The search looks among 13 crystals that contain silicon for one with a minimum direct gap of 5.386 eV, within 0.200 eV. Each candidate is calculated in turn with HSE03 in VASP 6.6.1. Before the calculations, all structures were relaxed with r2SCAN.

For all candidates, the mean atomic mass is known in advance. The values are as follows.

```
candidate         mean atomic mass (u)
K6Si2O7 (P2_1/c)                 26.85
TiSiC2 (P6_3mc)                  24.99
Si7Ge9 (Cm)                      53.14
SiGe7 (P-4m2)                    67.06
Si2CO6 (C2)                      18.24
Sc2Si2O7 (Fd-3m)                 23.46
Si7Sn9 (Cm)                      79.06
Hf2SiSnO8 (Cmm2)                 52.65
Si5Sn (P2_1/m)                   43.19
TiSi2O6 (C2)                     22.23
Mg2SiSnO6 (Cm)                   29.14
TiSiO4 (Cmmm)                    23.32
SiC (P6_3mc)                     20.05
```

Earlier results for crystals that contain silicon suggest a rule. A higher mean atomic mass mostly comes with a smaller minimum direct gap. Candidates were chosen with this in mind.

K6Si2O7 is calculated first. Its minimum direct gap comes out as 4.988 eV.

The result is too low. The next crystal, Sc2Si2O7, has a lower mean atomic mass of 23.46 u. It yields 5.439 eV.

This is the crystal that was looked for. No further crystals were checked.